Which of these 8 crystals that contain tin has a minimum direct gap of 0.58 eV, within 0.09 eV? We calculate the minimum direct gap one candidate at a time with HSE06@PBE in GPAW. The crystal structures were relaxed beforehand with r2SCAN, a different method from the one used here. We already have the mean atomic mass of each candidate, shown below.

| candidate | structure | mean atomic mass (u) |
|---|---|---|
| Ge6Sn2TeSe7 | Pm | 85 |
| ZnSnN2 | Pna2_1 | 53 |
| Ge3SnO8 | C2/m | 39 |
| HfSnO3 | cubic perovskite | 69 |
| MgGe2SnO7 | C2 | 36 |
| Si3Sn | Cmcm | 51 |
| Zr2SnPbO6 | Pmm2 | 60 |
| KLaSn2O6 | I-42m | 51 |

In earlier results for crystals that contain tin, the minimum direct gap was mostly smaller where the mean atomic mass was higher. This tells us which candidate to try next.

First up is Zr2SnPbO6, which gives 2.50 eV. Above the target, so a higher mean atomic mass is next: Ge6Sn2TeSe7 with 85 u. Result: 0.57 eV. The search stops with this crystal, since it is the one we were looking for.